Calculations with Quantum ESPRESSO at the PBE level are applied to 13 crystals of the WC type, one at a time, to find a crystal whose volume per atom is 13.9 Å³ within 0.7 Å³.

Listed below is the known mean atomic mass of each candidate crystal.

| candidate | mean atomic mass (u) |
|---|---|
| GeC | 42.3 |
| WGe | 128.2 |
| CoPd | 82.7 |
| NbCu | 78.2 |
| VC | 31.5 |
| TiSn | 83.3 |
| WP | 107.4 |
| YTe | 108.3 |
| InP | 72.9 |
| CuRu | 82.3 |
| MoP | 63.5 |
| GeTe | 100.1 |
| RuMo | 98.5 |

Earlier results for crystals of the WC type point to a common trend: where the mean atomic mass is higher, the volume per atom is mostly larger as well. This relation guided the choice of candidates.

The first calculation, for WGe, returns 16.1 Å³. Too high a result leads next to YTe, whose mean atomic mass of 108.3 u is lower, and the calculation gives 29.6 Å³. The result for YTe has moved away from the target, contrary to the rule of thumb, so the mean atomic mass is evidently not all that matters. Because the last value is too high, GeC is chosen next for its lower mean atomic mass of 42.3 u, yielding 11.4 Å³. Because the last value is too low, MoP is chosen next for its higher mean atomic mass of 63.5 u, yielding 14.5 Å³. The crystal thus satisfies the requirement, and the search concluded after four runs.